For AlClO (Pmmn), the strain along [100] under uniaxial stress is to be found at which the volume per atom comes to 14.466 Å³, with a tolerance of 0.020 Å³. The runs are done with r2SCAN+rVV10 in VASP. The runs are restricted to -2, -1, 0, +1 and +2 %.

A starting run at -1 % yields 14.554 Å³.

It is known that stretching a crystal usually gives it more volume. With the current value too high, the search was therefore moved to -2 %, which gave 14.477 Å³. The target of 14.466 Å³ is reached within the tolerance. No further settings were tried.